For Nb12Al3In (Pmmm), we search for the strain along [010] under uniaxial stress that gives a transverse strain of -0.26 %, with a tolerance of 0.05 %. The calculations use SevenNet-l3i5 in SevenNet. The settings we are able to run are -1.5, -0.75, +0.75 and +1.5 %, and no others.

The first setting is -0.75 %, which gives 0.25 %. We know that a crystal that is stretched in one direction usually shrinks across it. With the current value too high, that points towards +0.75 %, and the run there gives -0.24 %. This is within the tolerance of the target, so the search stops here.